### The transverse strain of LiGaO2 (P4/mmm) and the strain along [001] under uniaxial stress needed to hit the target

My goal was a transverse strain of −0.342 % for LiGaO2 (P4/mmm), within 0.040 %, by adjusting the strain along [001] under uniaxial stress. I did the calculations in SevenNet at the SevenNet-l3i5+D3(BJ) level. Of all the settings, only -1.6, -0.8, +0.8 and +1.6 % are open to me for runs.

At −0.8 %, the first result was 0.182 %. The last result was too high, and since a crystal that is stretched in one direction usually shrinks across it, +1.6 % was the sensible next setting. That run gave −0.346 %. This is close enough to −0.342 %, and the search ended with that run. From an interpolation between the runs, I'd put the point of exactly −0.342 % at roughly +1.582 %.